**Volume per atom of MgTiPtO4 (Imma) as a function of strain along [001] under uniaxial stress**

The goal is a volume per atom of 12.07 Å³ for MgTiPtO4 (Imma), within 0.01 Å³. The setting varied is the strain along [001] under uniaxial stress. Calculations use MACE-MPA-0 in MACE 0.3.16. The available settings are limited to -2, -1, 0, +1 and +2 %.

At 0 %, the first run gives 12.12 Å³. The value so far is too high. Since stretching a crystal usually gives it more volume, the next setting is taken from the side this points to. That setting is -1 %. It gives 12.07 Å³. The target of 12.07 Å³ is reached within the tolerance. The search stops after two runs.